# Density of HfNiSn (half-Heusler) as a function of strain along [111] under uniaxial stress

The question is: what strain along [111] under uniaxial stress brings the density of HfNiSn (half-Heusler) to 10.37 g/cm³, to within 0.01 g/cm³? The calculations use optB88-vdW in CP2K. Runs can be done at -4.5, -3, -1.5 and 0 %, and at no other setting.

The first run, at 0 %, gives 10.23 g/cm³. At this point the result is too low. It is known that stretching a crystal usually lowers its density. Applying this, the next setting is -3 %, and the run gives 10.36 g/cm³. The value is close enough to the target of 10.37 g/cm³, so no further run is needed.